For CdPbTeSe (R3m), the biaxial strain in the (0001) plane was sought at which the volume per atom equals 28.96 Å³, within 0.04 Å³. The answer was obtained from r2SCAN calculations in VASP. The answer has to be looked for among 0, +1, +2 and +3 %, since runs are possible at these settings only.

The first run, at 0 %, gave 28.67 Å³. It is known that stretching a crystal usually gives it more volume. With the current value too low, the search was therefore moved to +2 %, where 29.20 Å³ was found. From a straight line through the last two runs, the target is expected at about +1.1 %. The closest available setting is +1 %, and it gave 28.94 Å³. This agrees with the target of 28.96 Å³ within the tolerance. In total, three runs were made.